Calculations at the r2SCAN level in the unnamed code are used here to find at which share of Be replaced by Mg the formation energy of Be5CdTe6 (P31m) equals -0.97 eV/atom, within 0.03 eV/atom. For now, the runs are limited to the settings 0, 20, 60, 80 and 100 %.

Starting at 80 %, the calculation gives -0.86 eV/atom. The result lies above the target. To find out which way to move, a second run is made at 60 %, giving -0.73 eV/atom. Next, 100 % is chosen as the setting nearest to 97 %, where a straight line through the last two runs meets the target. It gives -0.98 eV/atom. The search is complete after three runs, since the value meets the tolerance.